# The thickness of a film with (110) faces at which CdSe (zinc blende) reaches a chosen electron affinity

We look for the thickness of a film with (110) faces that brings the electron affinity of CdSe (zinc blende) to 4.02 eV, allowing a deviation of 0.03 eV. The runs are HSE06@PBE calculations carried out in GPAW. All structures had been relaxed with PBE before the properties were calculated with a different method. Calculations are available only at 4.4, 6.6, 8.8 and 11 Å, so the answer has to be chosen from among these settings.

The first run, at 11 Å, gives 4.33 eV. We started at one end of the available settings, and the value there is too high. Only the settings on the opposite side can help, so the next run uses 8.8 Å and yields 4.23 eV. The direction was right, but the step was too small. Going on to 4.4 Å yields 3.68 eV. Because the target is enclosed by the runs at 4.4 Å and 8.8 Å, we try 6.6 Å between them and find 4.03 eV. This meets the target of 4.02 eV: at 6.6 Å the result is 4.03 eV, after four runs in all.